Which pressure puts the lattice parameter a of CaPd2 (cubic Laves) at 7.6099 Å, within 0.0060 Å? Calculations with r2SCAN in VASP 6.6.1 settle it. Runs are only available at 0, 1.5, 3, 4.5 and 6 GPa.

First run at 6 GPa, result 7.5512 Å. So far the result is too low. Because pressure usually shortens the lattice parameters, the setting moves to 3 GPa, which gives 7.6115 Å. That meets the target of 7.6099 Å within the tolerance, so no further runs are needed. For exactly 7.6099 Å, interpolation gives about 3.08 GPa.